Volume per atom of SrCaTi2O6 (Pmm2) tuned by biaxial strain in the (001) plane

Aim of this series: the biaxial strain in the (001) plane giving SrCaTi2O6 (Pmm2) a volume per atom of 12.36 Å³ within 0.01 Å³, found from runs with PET-OMat-S in UPET 0.3.1. Runs were possible only at -1.5, -1, -0.5 and 0 %.

The first run, at 0 %, gave 12.33 Å³. The result of the first run, made at an end of the range of settings, was too low. That left only the settings on one side. -1 % was tried next and gave 12.45 Å³. With the target between the values found at -1 % and 0 %, the next setting chosen was -0.5 %. It gave 12.36 Å³. The search ended here, since the result was inside the tolerance. Total: three runs.